Runs with PBE in GPAW determine the biaxial strain in the (001) plane at which MgCd2Se2S (Imm2) has a mean nearest-neighbour distance of 2.546 Å, within 0.001 Å. Runs are possible at -3.6, -2.4, -1.2 and 0 % only.

A first run at 0 % returns 2.553 Å. The current value is too high. It is known that stretching a crystal usually moves its atoms apart. This points the search to −2.4 %, and the run there gives 2.540 Å. By a linear estimate from the last two runs, the target lies at about −1.3 %. At the nearest setting, −1.2 %, the result is 2.546 Å. This lies within the tolerance, so the search stops here.

The table below lists every run described above, in the order of execution.

| strain (%) | mean nearest-neighbour distance (Å) |
|---|---|
| 0 | 2.553 |
| −2.4 | 2.540 |
| −1.2 | 2.546 |